**Search over biaxial strain in the (0001) plane for the target volume per atom of La (hcp)**

At which biaxial strain in the (0001) plane does the volume per atom of La (hcp) reach 34.0 Å³, within 0.1 Å³? We answer this with PBEsol calculations in the unnamed code. The available runs cover -1.6, -0.8, 0, +0.8 and +1.6 % and no other settings.

A first run at 0 % returns 34.5 Å³. The value so far is too high. Since stretching a crystal usually gives it more volume, the search moves to -1.6 %, which gives 33.7 Å³.

A linear estimate from the last two runs puts the target near -1.00 %. We run at -0.8 %, the closest available setting, and obtain 34.1 Å³. That is within the tolerance, which ends the search after three runs.